# Finding the pressure that gives ZnO (zinc blende) a target mean nearest-neighbour distance

This section determines the pressure for which ZnO (zinc blende) attains a mean nearest-neighbour distance of 1.951 Å, to within 0.002 Å, using PET-OMAD-S calculations in UPET 0.3.1. It should be kept in mind that the runs are restricted to the settings 0, 1.5, 3 and 6 GPa.

At 0 GPa, the first run gives a value of 1.971 Å. Pressure usually brings the atoms closer together, as is known from physics. With the current value too high, this fixes the side on which the next setting lies, and 1.5 GPa was therefore run. Its result was 1.965 Å. A linear estimate from the last two points puts the target at roughly 5.0 GPa. The next run is therefore made at 6 GPa, the nearest available setting, and gives 1.946 Å. The target is enclosed by the runs at 1.5 GPa and 6 GPa. A calculation at 3 GPa, which lies between them, gives 1.958 Å. No available setting meets the target. The neighbouring settings 3 GPa and 6 GPa give results on either side of 1.951 Å, but both lie outside the tolerance. Of the two, 6 GPa comes closer, with 1.946 Å, and a linear interpolation between them places the target at about 4.7 GPa.